BN (P6_3/mmc): which biaxial strain in the (0001) plane gave the strain normal to the plane we were after

The question was at which biaxial strain in the (0001) plane the strain normal to the plane of BN (P6_3/mmc) would reach 0.336 %, within 0.050 %, and we answered it with r2SCAN+rVV10 calculations in VASP. Only the settings -2.4, -1.2, +1.2 and +2.4 % are admissible for the calculations.

We started at -2.4 % and got -0.545 %. That first run, at the outermost setting, gave a value that was too low. Nothing lay past it, so we went the other way to -1.2 %, and the result was -0.260 %. Going by a straight line through the two latest results, the target sat at roughly +1.3 %. The closest setting on offer was +1.2 %, which came out at 0.313 %. That landed within the tolerance, which ended the search.